Using VASP 6.6.1 and PBEsol, we sought the biaxial strain in the (001) plane at which the density of MoSiGe (I4mm) comes to 7.65 g/cm³, with a tolerance of 0.01 g/cm³. No setting other than 0, +0.8, +1.6 and +2.4 % can be run.

The run at +1.6 % comes first and gives 7.55 g/cm³. 0 % is run next, because the value is too low and stretching a crystal usually lowers its density. It gives 7.74 g/cm³. A linear estimate from the last two runs puts the target at about +0.76 %, so we run the closest setting, +0.8 %, and get 7.64 g/cm³. That matches 7.65 g/cm³ within tolerance, so the search stops here, after three runs.